The aim of this search is to find which of 10 crystals that contain hafnium has a maximum zone-centre phonon frequency without LO shift of 689 cm⁻¹, within 20 cm⁻¹. The maximum zone-centre phonon frequency without LO shift is calculated with PET-OMat-S in UPET 0.3.1 for one candidate at a time.

Earlier calculations provide the mean nearest-neighbour distance of each candidate, and the table below summarises them.

| candidate | structure | mean nearest-neighbour distance (Å) |
|---|---|---|
| LiHf2FeO6 | R3 | 2.0378 |
| BaHfAs2 | R-3m | 2.9002 |
| HfNbC2 | P4/mmm | 2.2818 |
| CaHfCu10 | P6/mmm | 2.5401 |
| HfTaVN3 | P3m1 | 2.1658 |
| Zr2HfNbSi4 | Pmm2 | 2.6853 |
| Hf6VSiC4 | P-6m2 | 2.3706 |
| Hf3Ti3N4 | R32 | 2.1581 |
| Hf6TaSi7 | C2/m | 2.6442 |
| HfCoSi | half-Heusler | 2.5037 |

For crystals that contain hafnium, it is known from earlier results that the mean nearest-neighbour distance and the maximum zone-centre phonon frequency without LO shift mostly move in opposite directions: those with a larger mean nearest-neighbour distance tend to have a lower maximum zone-centre phonon frequency without LO shift. This served as a guide in choosing.

The first calculation is made for BaHfAs2 and gives 190 cm⁻¹. Since the result lies below the target, the next candidate should have a smaller mean nearest-neighbour distance. This is HfTaVN3, with 2.1658 Å, and its calculation gives 530 cm⁻¹. As this is below the target, the next candidate is LiHf2FeO6, whose mean nearest-neighbour distance of 2.0378 Å is smaller. Its calculation yields 690 cm⁻¹. This value meets the target within the tolerance, so this crystal is the one being looked for.